**Search over biaxial strain in the (001) plane for a wanted density of Al2AsP (P-4m2)**

The question addressed is which biaxial strain in the (001) plane gives Al2AsP (P-4m2) a density of 3.010 g/cm³ to within 0.006 g/cm³. The answer comes from a series of PET-MAD-S 1.6 calculations in UPET. Calculations are limited to a fixed set of settings, namely -1, 0, +1 and +2 %.

The search begins at 0 %, where the calculation gives 3.058 g/cm³. The latest result is too high. The next setting is taken from the side indicated by the fact that stretching a crystal usually lowers its density, so the search proceeds to +2 %, where the value is 2.997 g/cm³. With the target enclosed by the runs at 0 % and +2 %, a setting in between, +1 %, is chosen next. It gives 3.027 g/cm³. The search ends without a setting that satisfies the tolerance. Its best result comes from +2 %, at 2.997 g/cm³. Since the target of 3.010 g/cm³ falls between the values for the adjacent settings +1 % and +2 %, a linear estimate between them puts the matching setting near +1.6 %.